Among 14 crystals of space group Immm that contain nitrogen, which one has a longitudinal speed of sound of 4.995 km/s, within 0.100 km/s? We calculate the longitudinal speed of sound one candidate at a time with PET-OMat-S in UPET.

For every candidate the mean atomic mass is already known, and here it is:

| candidate | mean atomic mass (u) |
|---|---|
| Zr2Ti3N5 | 40 |
| Zr4CrN5 | 49 |
| Hf3Ti3Cr2N8 | 56 |
| Zr4NbN5 | 53 |
| Zr3Hf2N5 | 70 |
| Ti4NbN5 | 35 |
| Sc3Al2N5 | 26 |
| V3CN2 | 32 |
| Ti2VCN2 | 31 |
| Hf3C2N | 96 |
| Zr3Ti2N5 | 44 |
| Hf2InN3 | 86 |
| Zr2TiN3 | 45 |
| Zr2Ti2VN5 | 40 |

Among earlier results for crystals of space group Immm that contain nitrogen, those with a higher mean atomic mass mostly have a lower longitudinal speed of sound, so that is what guides the choice here.

First up is Zr2TiN3, which gives 7.882 km/s.

We're above the target, so we pick Hf2InN3, whose mean atomic mass of 86 u is higher. That gives 5.063 km/s.

With that result, close to 4.995 km/s, this crystal is the one the search was looking for.